## Crystals that contain aluminium: picking one by its density

Among 10 crystals that contain aluminium, we want the one that reaches a density of 2.96 g/cm³, within 0.05 g/cm³. We compute the density with GFN1-xTB in tblite 0.8.0, one crystal after another. For each candidate, the mean atomic mass is already known. Here it is:

| candidate | mean atomic mass (u) |
|---|---|
| Al6AsP5 (Pmm2) | 33 |
| AlP (rock salt) | 29 |
| Al4GaInP6 (Cm) | 40 |
| AlGaAsP (Fmm2) | 51 |
| AlGa2SbP4 (P-4m2) | 52 |
| Al2AsP (F-43m) | 40 |
| Al7Ga2InP10 (Pm) | 38 |
| AlGa3In2P6 (Cm) | 54 |
| AlP (zinc blende) | 29 |
| AlB6AsN6 (Fmm2) | 18 |

If we look at earlier results for crystals that contain aluminium, a higher mean atomic mass mostly comes with a higher density. We choose the next candidate with that in mind.

1. Our first calculation, for AlP (zinc blende), gives a density of 2.24 g/cm³.
2. That is too low, so we pick a crystal with a higher mean atomic mass: Al4GaInP6, at 40 u, which gives 2.97 g/cm³.

Here we find it: this is the crystal we are after.